There are 11 crystals that contain zirconium to choose from. We want one whose density of states near the Fermi level is 0.620 states/eV per atom, to within 0.010 states/eV per atom. The density of states near the Fermi level is calculated for each candidate in turn, with VASP at the PBEsol level.

Earlier calculations give the mean nearest-neighbour distance of each candidate. The table below lists them.

| candidate | structure | mean nearest-neighbour distance (Å) |
|---|---|---|
| ZrTa2IrSi4 | Pm | 2.50 |
| ZrCrN2 | P4/mmm | 2.18 |
| ZrTaV2Si4 | Pmm2 | 2.51 |
| ZrGa2Cu | P4/nmm | 2.67 |
| ZrVMo2Si4 | Pmm2 | 2.54 |
| LiZr | CsCl type | 2.88 |
| ZrNbCl6 | Fm-3m | 2.42 |
| ZrHfN2 | P4/mmm | 2.26 |
| ZrTi2VSi4 | Cmmm | 2.57 |
| Zr3Ga | Cu3Au type | 3.04 |
| Zr2NbN3 | Immm | 2.24 |

Among crystals that contain zirconium, a larger mean nearest-neighbour distance mostly goes with a higher density of states near the Fermi level. This comes from earlier results. It helps us pick the next candidate.

1. For ZrTaV2Si4, the first candidate, we get 0.690 states/eV per atom.
2. Above target. The next choice is ZrNbCl6, with a smaller mean nearest-neighbour distance of 2.42 Å. Its result is 0.625 states/eV per atom.

This is the crystal the search was after. It took two runs to find it.